There are 8 crystals of space group I4/mmm to choose from, and the one wanted has a Debye temperature of 265.10 K, to within 10.00 K. Its Debye temperature is found by calculations with MACE-MPA-0 in MACE, done for one candidate after another. The table below lists the volume per atom of each candidate, taken from earlier calculations.

| candidate | volume per atom (Å³) |
|---|---|
| Ba2SrCaTi4O12 | 12.552 |
| NiRh2 | 13.272 |
| Ba4ZrHfTi2O12 | 14.162 |
| Al3Ru4Mo | 14.001 |
| ZrTa2N3 | 11.493 |
| PrPd2Sb2 | 23.002 |
| Cs2Rb2Br2O | 41.503 |
| Cr4FeRu3N2 | 10.940 |

Among crystals of space group I4/mmm, the Debye temperature has mostly been found to decrease as the volume per atom becomes larger in earlier results, so this helped decide which candidate to try next. The first calculation is for Ba2SrCaTi4O12 and gives 619.78 K. This is too high, so the next candidate has a larger volume per atom: Cs2Rb2Br2O, with 41.503 Å³. It gives 124.88 K. The result lies below the target, so Ba4ZrHfTi2O12 is tried next, as its volume per atom is smaller (14.162 Å³). It gives 526.14 K. The result lies above the target, so PrPd2Sb2 is tried next, as its volume per atom is larger (23.002 Å³). It gives 190.63 K. Since no untried candidate has a volume per atom between 14.162 Å³ and 23.002 Å³, which is where the results and the search rule place the wanted crystal, the search ends without a result. PrPd2Sb2 came closest, with 190.63 K.